The aim of this part of the work was to locate the strain along [100] under uniaxial stress for which the density of NbWMo2 (Cmm2) equals 11.74 g/cm³ within a tolerance of 0.02 g/cm³. The calculations were carried out with PBE in the unnamed code. Since runs are possible only at -3, -1.5, 0, +1.5 and +3 %, the answer is restricted to these values.

The first calculation, at +3 %, gives 11.71 g/cm³.

It is known that stretching a crystal usually lowers its density. As the current result was too low, this pointed to +1.5 % as the next setting, and the run there gave 11.79 g/cm³.

No available setting reached the target of 11.74 g/cm³ within the tolerance. Although it lies between the results for the adjacent settings +1.5 % and +3 %, both miss it, with +3 % coming closest at 11.71 g/cm³. A straight line between the two results would reach the target at about +2.4 %.